**Picking out one of the crystals of space group Fm-3m that contain fluorine by its lattice parameter a**

Let's find which of 11 crystals of space group Fm-3m that contain fluorine reaches a lattice parameter a of 9.1963 Å, within 0.0600 Å. The lattice parameter a of each candidate comes from LDA in VASP 6.6.1, one at a time.

We start with the mean atomic mass, which is known for all of them.

| candidate | mean atomic mass (u) |
|---|---|
| Cs2TlNiF6 | 64.29 |
| CsTlF3 | 78.86 |
| Cs2NaAlF6 | 42.98 |
| Cs2RbYF6 | 55.42 |
| Cs2KYF6 | 50.78 |
| K2SiF6 | 24.47 |
| ZrCoF6 | 33.02 |
| Cs2NaYF6 | 49.17 |
| Cs2YAgF6 | 57.66 |
| Cs2LiYF6 | 47.57 |
| Cs2AgBiF6 | 69.67 |

We can lean on what is known for crystals of space group Fm-3m that contain fluorine. There, those with a higher mean atomic mass have mostly shown a larger lattice parameter a, and this guides the choice.

So we try Cs2RbYF6 first, and the lattice parameter a is 9.3893 Å.

The result is above the target, so we pick a crystal with a lower mean atomic mass, namely Cs2NaYF6 at 49.17 u, and get 8.7835 Å.

Fitting a straight line through the last two results gives a mean atomic mass near 53.43 u. We pick Cs2KYF6, at 50.78 u, the nearest one left, and get 9.1797 Å.

With 9.1797 Å, Cs2KYF6 is within the tolerance, and we can stop after three runs.